# Selecting from crystals that contain tellurium a crystal with a required minimum direct gap

The target is a minimum direct gap of 1.59 eV, within 0.06 eV, among 12 crystals that contain tellurium. Calculations with HSE06 in VASP were done for one candidate at a time. Before these calculations, the structures were relaxed using a different method, PBEsol. The mean atomic mass was already available for all the candidates and is listed below.

```
candidate   structure  mean atomic mass (u)
LiIn3P2Te2      P-4m2                  83.6
RbHfAgTe3      P2_1/m                 125.8
Zn3CdTe4        P-43m                 102.4
ZnPb4TeSe4       P3m1                 133.8
Ca2TeSe        P4/mmm                  71.7
Zn5TeS4           R3m                  58.3
Cd2TeSe          P3m1                 107.8
Mg2HgTe2Se      I-4m2                  97.2
WTeO6          P4/mbm                  50.9
Y2Ge2Te5        P-3m1                 106.8
Sr2NiTeO6        C2/m                  45.8
Cd3Hg2Te5       I-4m2                 137.6
```

In earlier results for crystals that contain tellurium, the mean atomic mass and the minimum direct gap mostly move in opposite directions, with a higher mean atomic mass going with a smaller minimum direct gap, and this guided the choice.

The calculation for WTeO6, the first candidate, gives 1.91 eV. As this is too high, a crystal with a higher mean atomic mass was needed, and Ca2TeSe, at 71.7 u, gives 2.37 eV. Contrary to the rule of thumb, Ca2TeSe is further from the target, so other factors besides the mean atomic mass must play a part. The search continues. Since the result is too high, I moved to Mg2HgTe2Se, whose mean atomic mass is higher at 97.2 u, and this gives 1.60 eV. With 1.60 eV, Mg2HgTe2Se is close enough to 1.59 eV, and the search finished after three runs.